Which pressure brings the minimum direct gap of Zr2HfO6 (I4/mmm) to a set value

Using PBE in SIESTA, we calculate the minimum direct gap of Zr2HfO6 (I4/mmm) at several values of the pressure until it reaches 3.659 eV, within 0.007 eV. Before these calculations, the structures were relaxed with PBEsol, which is not the method used for the values themselves. Here the available settings are 0, 3, 6 and 12 GPa, and results exist for no others.

At 0 GPa, the first run gives a value of 3.622 eV. We started at one end of the available settings, and the value there is too low. Only the settings on the opposite side can help, so the next run uses 6 GPa and yields 3.691 eV. Taking the last two runs as points on a straight line puts the target at roughly 3.2 GPa. Running at 3 GPa, as near to that as the settings allow, gives 3.657 eV. That is close enough to the target, and the search is complete after three runs.

The following table gathers the runs from the steps above, kept in the sequence in which they were made.

```
pressure (GPa)  minimum direct gap (eV)
0                                 3.622
6                                 3.691
3                                 3.657
```